# Finding a crystal with a given ionisation energy among films that contain zinc

Goal: among 10 films that contain zinc, a crystal with an ionisation energy of 5.85 eV (within 0.03 eV). Each candidate was run singly with PW91 in VASP. Before these runs, the structures had been relaxed using PBEsol. Earlier calculations had given the band gap for every candidate. These values are listed below.

```
candidate          crystal structure    film  band gap (eV)
Zn2HgTe2Se(11-20)               P3m1   8.6 Å          1.293
ZnCdSeS(11-20)                   R3m   8.1 Å          1.834
HgZnTe2(11-20)                   R3m   8.9 Å          1.129
ZnHgSeS(11-20)                  P3m1   6.0 Å          1.621
ZnCdTe2(110)                   I-42d   4.5 Å          2.159
ZnO(10-10)                  wurtzite   5.6 Å          1.332
TiZnO3(0001)                     R-3   9.2 Å          3.110
ZnCdSe2(11-20)                  P3m1   8.3 Å          1.812
MgZnTe2(11-20)                   R3m  11.0 Å          1.978
ZnTe(110)                zinc blende  19.3 Å          1.593
```

Previous results for films that contain zinc had shown that the ionisation energy was mostly higher where the band gap was larger. This was used to pick candidates.

The first crystal calculated was ZnHgSeS(11-20), with a result of 5.80 eV.

Too low, so a crystal with a larger band gap was taken next: ZnCdSeS(11-20) (band gap 1.834 eV). It gave 5.90 eV.

Linear estimate from the last two results: target at a band gap of about 1.727 eV. Closest remaining candidate was ZnCdSe2(11-20) (1.812 eV). Result: 5.86 eV.

The value fell within the tolerance, so the search ended with this crystal.